Searching among crystals that contain selenium for a prescribed band gap

Among 12 crystals that contain selenium, we look for one whose band gap comes to 1.78 eV within 0.07 eV, calculating the band gap with HSE06@PBE in GPAW for one candidate after another. Before these calculations were made, the structures had been relaxed with a different method, PBE. The candidates are listed below together with their mean atomic mass, which is known already.

<table>
<tr><th>candidate</th><th>mean atomic mass (u)</th></tr>
<tr><td>MgZn3Se4 (P3m1)</td><td>67</td></tr>
<tr><td>Sr2Zr2Se5O (Amm2)</td><td>77</td></tr>
<tr><td>Ba4TeSe3 (Pm-3m)</td><td>114</td></tr>
<tr><td>Te3SeO12 (P-1)</td><td>41</td></tr>
<tr><td>Cd2SeS (Cm)</td><td>84</td></tr>
<tr><td>ZnCdSe2 (P3m1)</td><td>84</td></tr>
<tr><td>ZnPbSe2 (P3m1)</td><td>108</td></tr>
<tr><td>Na2Bi2Te3Se (Imm2)</td><td>116</td></tr>
<tr><td>Zr3HfSe8 (P-4m2)</td><td>90</td></tr>
<tr><td>MgZn2CdSe4 (P3m1)</td><td>73</td></tr>
<tr><td>Sb2As2Te5Se (Pm)</td><td>111</td></tr>
<tr><td>Mg3Te2Se (P6_3mc)</td><td>68</td></tr>
</table>

Earlier results for crystals that contain selenium show that those with a higher mean atomic mass mostly have a smaller band gap. This guides the choice among the candidates.

The first candidate is Sb2As2Te5Se, whose band gap comes out as 0.63 eV.

Being too low, this points towards a lower mean atomic mass. The candidate Mg3Te2Se, with a mean atomic mass of 68 u, gives 2.64 eV.

To bring the result down, a crystal with a higher mean atomic mass is chosen, namely Zr3HfSe8 at 90 u, and it yields 1.28 eV.

Since the result falls short of the target, we turn to a lower mean atomic mass and take MgZn2CdSe4, with 73 u, which gives 1.75 eV.

This is the crystal that was sought, and the search ends here.